## How the share of Pd replaced by Rh controls the mean nearest-neighbour distance of Pd (fcc)

The question is this. At which share of Pd replaced by Rh does the mean nearest-neighbour distance of Pd (fcc) reach 2.74 Å, within 0.01 Å? Calculations with PBE in VASP will answer it. Calculations are available only at the following settings: 0, 25, 50 and 100 %.

The first run, at 0 %, gives 2.79 Å. The value from the first run is too high. That run used the outermost setting, so nothing lies further in that direction. We therefore turn to 25 %, and obtain 2.77 Å. The last two runs define a straight line. It meets the target at roughly 62 %. The closest setting available is 50 %, with a result of 2.74 Å. This lies within the tolerance of the target, so the search ends.

The table below lists all runs described above, in the order in which they were made.

| share replaced (%) | mean nearest-neighbour distance (Å) |
|---|---|
| 0 | 2.79 |
| 25 | 2.77 |
| 50 | 2.74 |